### Tuning the density of Pt2SiGe (Pmc2_1) by share of Pt replaced by Pd

To establish the share of Pt replaced by Pd that gives Pt2SiGe (Pmc2_1) a density of 9.5 g/cm³, within 0.2 g/cm³, a series of PET-MAD-S 1.6 calculations is run in UPET 0.3.1. Calculations are available only at 0, 25, 50, 75 and 100 %.

A first calculation at 25 % yields 11.8 g/cm³.

The value is too high, and one run alone does not indicate the direction of change. A second run at 75 % is therefore made, giving 9.5 g/cm³. This is within the tolerance of the target, and the search ends here.